Notes on biaxial strain in the (0001) plane and the target density of CdHgTeSe (P3m1)

The density of CdHgTeSe (P3m1) should come to 6.646 g/cm³ (tolerance 0.010 g/cm³). The biaxial strain in the (0001) plane is varied, and each setting is calculated with r2SCAN in VASP. We can set up runs at -3, -2, -1 and 0 % and at no other setting.

Run 1, at −3 %, yields 6.900 g/cm³. So far the value is too high. Known from physics: stretching a crystal usually lowers its density. Next run uses −2 % and gives 6.816 g/cm³. Drawing a straight line through the two latest results points to roughly 0.0 %. At 0 %, the nearest setting, the value is 6.652 g/cm³. That is within the tolerance of the target, so the search stops here.